Target: a Fermi velocity of 4.15 ×10⁵ m/s, within 0.20 ×10⁵ m/s, among 12 crystals that contain arsenic. Candidates are calculated sequentially with LDA in Elk 10.4.9. These calculations start from structures that had already been relaxed with PBE.

The table below gives the known mean atomic mass of every candidate.

| candidate | structure | mean atomic mass (u) |
|---|---|---|
| CdPbAs2 | P-4m2 | 117.4 |
| NiRhBiAs | P3m1 | 111.4 |
| GaAs | rock salt | 72.3 |
| WAs | wurtzite | 129.4 |
| AlAs | rock salt | 51.0 |
| CoRhBiAs | P3m1 | 111.4 |
| GaSbAs2 | P-4m2 | 85.3 |
| AlAs | NiAs type | 51.0 |
| WAs2 | I4/mmm | 111.2 |
| InAs | rock salt | 94.9 |
| MoAs | NiAs type | 85.4 |
| AlGaAsN | Pmm2 | 46.4 |

For crystals that contain arsenic, earlier calculations indicate that a lower Fermi velocity mostly accompanies a higher mean atomic mass. The candidates are ranked accordingly.

1. First, WAs is calculated, giving 3.46 ×10⁵ m/s.
2. Since the value is too low, CdPbAs2 is tried next because of its lower mean atomic mass of 117.4 u. Its result is 4.11 ×10⁵ m/s.

The value is close enough to 4.15 ×10⁵ m/s, so this is the crystal required.